### Finding the crystal among crystals that contain barium with the wanted formation energy

Which of these 9 crystals that contain barium has a formation energy of -1.45 eV/atom, within 0.10 eV/atom? We calculate the formation energy one candidate at a time with r2SCAN in GPAW. We already have the volume per atom for all candidates from earlier work, as follows.

| candidate | structure | volume per atom (Å³) |
|---|---|---|
| BaNaF3 | cubic perovskite | 15.0 |
| BaCu2O2 | I4_1/amd | 16.6 |
| Ba2NbAlO6 | P4/mmm | 12.9 |
| Ba2SnPbO6 | P4/mmm | 15.0 |
| BaZrAl8 | C2/m | 20.8 |
| BaGa2H2 | P-3m1 | 17.6 |
| Ba2ZnWO6 | Fm-3m | 13.5 |
| BaAu2S2 | I4/mmm | 22.8 |
| BaSnB2O6 | R-3 | 12.9 |

We lean on earlier results for crystals that contain barium, in which a larger volume per atom mostly goes together with a higher formation energy. We began with BaZrAl8, whose formation energy comes out at -0.16 eV/atom. The result is above the target, so the next pick has a smaller volume per atom. That is BaCu2O2, with 16.6 Å³, and it gives -1.45 eV/atom. That matches the target of -1.45 eV/atom, so this crystal is our answer and the search is done.